# A hunt through crystals that contain niobium for a target effective hole mass

The search is for one of 11 crystals that contain niobium with an effective hole mass of 0.873 mₑ, give or take 0.100 mₑ. Each candidate is calculated in turn with PBEsol in GPAW.

The band gap of every candidate is known from previous calculations. Here they are:

| candidate | band gap (eV) |
|---|---|
| LaNbO4 (Cmmm) | 1.983 |
| ZrNbNO3 (P2_1) | 2.517 |
| NbAlPb2O6 (Fm-3m) | 2.486 |
| YNbPb2O6 (Amm2) | 2.704 |
| LaY2NbO7 (Cmcm) | 3.005 |
| Sc2TaNbO8 (P1) | 2.727 |
| Ba2Nb2O7 (Cmc2_1) | 2.617 |
| ScNbO4 (Pc) | 2.664 |
| NbInO4 (Cmmm) | 2.055 |
| TaNbCu6Se8 (P-42m) | 1.411 |
| Ba3SrTaNbO9 (P3m1) | 3.178 |

Among crystals that contain niobium, a larger band gap has mostly gone together with a larger effective hole mass in earlier results. That helps decide which candidate to try.

Our first calculation, for ScNbO4, gives 3.483 mₑ. That is too high, so the next pick has a smaller band gap: TaNbCu6Se8, at 1.411 eV. It gives 0.584 mₑ. That falls short of the target, which points to a larger band gap. The choice is NbInO4, with a band gap of 2.055 eV, and it comes out at 1.923 mₑ. The result is above the target, so we turn to a crystal with a smaller band gap, namely LaNbO4 (1.983 eV), which gives 1.311 mₑ. Here the search runs out of options. The results and the rule behind the search agree that the band gap should lie between 1.411 eV and 1.983 eV, and no candidate we have not yet tried comes within those bounds. For comparison, TaNbCu6Se8 got closest, at 0.584 mₑ.